Using UPET with PET-OMAD-S, we search for the share of P replaced by As at which TaP (I4_1md) has a bulk modulus of 186.26 GPa, to within 1.00 GPa. Runs can be done at 0, 25, 50, 75 and 100 %, but not at any setting in between or beyond.

A first calculation at 100 % yields 178.99 GPa. The value from the first run, taken at one end of the settings, is too low. Settings on one side are all that is left to try. Next comes 50 %, giving 192.44 GPa. From a straight line through the two latest results, the target should be reached at about 73 %. Running at 75 %, the nearest option, gives 185.74 GPa. This result is close enough, so no further runs are needed.